To find the pressure at which TaB2 (P6/mmm) attains a density of 12.71 g/cm³, within 0.02 g/cm³, we performed a series of PBEsol calculations with VASP. Since runs are possible only at 0, 3, 6 and 9 GPa, the answer is restricted to these values.

We began at 3 GPa, where the calculation yields 12.50 g/cm³.
It is known that pressure raises the density. As the current result was too low, this pointed to 9 GPa as the next setting, and the run there gave 12.72 g/cm³.
The result is thus within the tolerance, and the search concluded after two runs in total.